# Searching crystals of four elements for a given effective hole mass

The task is to pick, from 11 crystals of four elements, a crystal whose effective hole mass is 1.118 mₑ, within 0.040 mₑ. The effective hole mass is computed with PBE in VASP 6.6.1, one candidate after another. The atomic positions and cell shapes were taken from a prior PBEsol relaxation.

For each candidate we already have the minimum direct gap from earlier calculations:

\begin{tabular}{lr}
\hline
candidate & minimum direct gap (eV) \\
\hline
LaTaSn2O6 (Pmm2) & 1.32 \\
ZrHfSn2O6 (R3m) & 2.75 \\
Cs2ZrI3Cl3 (R3m) & 2.10 \\
AlGaIn2S6 (P-6m2) & 0.42 \\
HfTiPb2O6 (P4mm) & 2.89 \\
Ba3Hf2TiO9 (P-3m1) & 2.83 \\
Sc3AlGaN5 (Cm) & 1.40 \\
LiIn2CuTe4 (I-4) & 0.72 \\
CsRbGe2I6 (P4/mmm) & 0.36 \\
Al6SbAs2P3 (C2) & 1.17 \\
Ba3Hf2SnO9 (P-3m1) & 4.55 \\
\hline
\end{tabular}

In crystals of four elements, the minimum direct gap and effective hole mass have tended to move together in earlier results: a larger minimum direct gap mostly means a larger effective hole mass. That guides the search.

For the first calculation I took AlGaIn2S6. The result is 0.831 mₑ. Since the result is too low, I moved to a crystal with a larger minimum direct gap, namely Sc3AlGaN5 (1.40 eV), which gives 0.458 mₑ. The result for Sc3AlGaN5 moved away from the target, against the rule of thumb, so the minimum direct gap is not the only thing that matters here. Since the result is too low, I moved to a crystal with a larger minimum direct gap, namely Ba3Hf2SnO9 (4.55 eV), which gives 1.131 mₑ. With this result the crystal counts as a match for 1.118 mₑ, and no further candidates need to be checked.